This entry finds the biaxial strain in the (001) plane at which the minimum direct gap of BaTe (rock salt) reaches 2.46 eV, within 0.01 eV. Calculations with HSEsol in VASP supply each value. Before these calculations, a relaxation with PBEsol fixed the crystal structures. Only the settings -2, -1, 0, +1 and +2 % are available for this search.

A first run at 0 % returns 2.60 eV. The value is too high, and a single run gives no direction, so the next run uses -1 %. It yields 2.54 eV. The last two runs, joined by a straight line, point to about -2.3 %. The search takes -2 %, the nearest available, and obtains 2.46 eV. With this result inside the tolerance, the search concludes after three runs.